# The shortest interatomic distance of Mg (P6/mmm) as a function of pressure

The goal is a shortest interatomic distance of 2.784 Å for Mg (P6/mmm), within 0.010 Å. We vary the pressure and calculate with PBEsol in the unnamed code. Calculations are available only at -2, -1, 0, 0.7, 3 and 7.5 GPa.

The search begins at 0 GPa, with a result of 2.925 Å. So far the value is too high. The next setting is 0.7 GPa, chosen because pressure usually brings the atoms closer together. It gives 2.907 Å.

A straight line through the last two runs reaches the target at about 5.48 GPa. The nearest available setting is 7.5 GPa. It gives 2.780 Å. This value is close enough to 2.784 Å. The search is complete after three runs.

A full list of the runs, in order, is given below.

| pressure (GPa) | shortest distance (Å) |
|---|---|
| 0 | 2.925 |
| 0.7 | 2.907 |
| 7.5 | 2.780 |